Search among crystals that contain titanium for a specified effective electron mass

Calculations with GLLB-SC in GPAW were performed for one candidate at a time, in order to identify among 10 crystals that contain titanium one whose effective electron mass is 0.825 mₑ, within 0.030 mₑ. The structures used had been relaxed beforehand with PBEsol.

Earlier calculations have provided the minimum direct gap for each candidate. These values are given below.

```
candidate                  minimum direct gap (eV)
BaTiO3 (cubic perovskite)                      3.8
TiO2 (Fd-3m)                                   5.8
TiSnS4 (I-4)                                   2.3
Ba2ZrTiO6 (Amm2)                               5.3
SrTiO3 (P4mm)                                  4.3
HfTiSe2S2 (C2)                                 2.8
TiO2 (P3_121)                                  5.9
BaTiO3 (P4mm)                                  4.1
Ti4PdPt3Sn4 (P-43m)                            0.9
TiSn3Se2S6 (Cm)                                0.9
```

For crystals that contain titanium, earlier results indicate that the effective electron mass is mostly larger where the minimum direct gap is larger. This was taken into account when the candidates were chosen.

For TiSn3Se2S6, the first candidate, the calculation gave 0.459 mₑ. As the value fell short of the target, TiSnS4, whose minimum direct gap is larger at 2.3 eV, was calculated next and gave 0.652 mₑ. The two most recent results, joined by a straight line, point to a minimum direct gap of roughly 3.6 eV. BaTiO3 (cubic perovskite), with 3.8 eV, is the nearest remaining candidate, and its calculation gave 0.754 mₑ. Too low a result led to the choice of a crystal with a larger minimum direct gap, namely BaTiO3 (P4mm) (4.1 eV), which yielded 0.804 mₑ. Since the result corresponds to the target of 0.825 mₑ, this crystal was taken as the one sought.